Calculations with PBE+D3(BJ) in the unnamed code were used to establish at which isotropic strain the volume per atom of P (black phosphorus) comes to 18.18 Å³, with a tolerance of 0.02 Å³. The runs are restricted to the settings -0.32, 0, +1.01 and +1.08 %.

An initial calculation at +1.01 % resulted in 18.13 Å³. As the result is too low and a stretched lattice has more volume per atom, the search was moved accordingly. With +1.08 %, 18.17 Å³ was obtained. This lies within the tolerance, and the search was completed.